## Pressure required for a given volume per atom in ScAlBi2O6 (P4/mmm)

Target: volume per atom of ScAlBi2O6 (P4/mmm) equal to 11.4 Å³, within 0.1 Å³. The pressure needed is found from PET-OMAD-S calculations in UPET 0.3.1. Only the settings 0, 4, 8 and 16 GPa are available for calculation.

The search begins at 0 GPa, which gives 11.8 Å³. The value so far is too high. Since pressure lowers the volume per atom, the next setting was taken on the side this indicates: 8 GPa, which gave 11.3 Å³. This is within the tolerance, and the search ends.